The question here is which of 15 crystals of three elements has a minimum direct gap of 1.6 eV, within 0.1 eV. I calculated the minimum direct gap for one candidate at a time with SCAN in GPAW 26.7.0. I list below the formation energy of the candidates, as known from earlier calculations.

| candidate | formation energy (eV/atom) |
|---|---|
| KGaS2 (I-42d) | -1.1939 |
| CsPbCl3 (cubic perovskite) | -1.7378 |
| Ru4SiGe3 (R3) | -0.4463 |
| CsPbBr3 (cubic perovskite) | -1.5456 |
| NaSrSb (half-Heusler) | -0.8962 |
| BaMg2As2 (P-3m1) | -1.0991 |
| NaSrAs (half-Heusler) | -0.9972 |
| Ca4GeBr4 (P-43m) | -1.5781 |
| B2SbAs (P-4m2) | 0.1977 |
| NaGaS2 (I-42d) | -1.1333 |
| Al2SbAs (P3m1) | -0.3651 |
| TiNiSi (half-Heusler) | -0.8476 |
| CaMg2As2 (P-3m1) | -1.0889 |
| SrMg2As2 (P-3m1) | -1.1153 |
| Cs2BrCl (P4/mmm) | -2.1966 |

Earlier results show a tendency among crystals of three elements: a higher formation energy mostly goes with a smaller minimum direct gap. This served as a guide for the choice. A first calculation for B2SbAs gave 1.1 eV. This is too low, so I turned to a crystal with a lower formation energy: Al2SbAs, whose formation energy is -0.3651 eV/atom. It gave 0.7 eV. Al2SbAs did not follow the expected trend, and its result lies further from the target. Factors other than the formation energy evidently play a part. To bring the value up, I chose TiNiSi, whose formation energy is lower at -0.8476 eV/atom. Its result was 1.6 eV. That places the crystal within the tolerance, and the search among the candidates ended there.